This section looks for an electron affinity of 3.992 eV among 11 films with (11-20) faces that contain sulfur, with a tolerance of 0.080 eV. Calculations use LAK in VASP and are done one by one. The geometries used here come from a prior r2SCAN relaxation.

The band gap of each candidate is known from earlier calculations:

```
candidate          crystal structure    film  band gap (eV)
KBiS2(11-20)                    R-3m   8.2 Å            2.4
Cd2TeS(11-20)                    R3m   8.7 Å            1.9
NaCrS2(11-20)                   R-3m   7.1 Å            0.7
Be4CdSe2S3(11-20)                R3m   7.2 Å            3.2
ZnHgS2(11-20)                    R3m   7.9 Å            1.9
HgPbS2(11-20)                    R3m   8.2 Å            1.8
Li2S(11-20)                 P6_3/mmc   9.7 Å            3.7
RbYS2(11-20)                    R-3m   6.1 Å            2.2
MgCdS2(11-20)                   R-3m  15.2 Å            1.5
Zn2BeS3(11-20)                  P3m1   5.5 Å            3.2
MgHg2S3(11-20)                  P3m1   6.2 Å            1.9
```

Earlier data on films with (11-20) faces that contain sulfur show a trend. A larger band gap mostly comes with a smaller electron affinity.

We start with Be4CdSe2S3(11-20), which gives 3.131 eV.

The result falls short of the target. We move to KBiS2(11-20), with a smaller band gap of 2.4 eV, and get 2.166 eV.

The result for KBiS2(11-20) moved away from the target, against the rule of thumb. The band gap is not all that counts. The search continues. To bring the value up, a crystal with a smaller band gap is chosen. This is NaCrS2(11-20) (0.7 eV), which gives 4.035 eV.

This is the crystal sought. The search ends after three runs.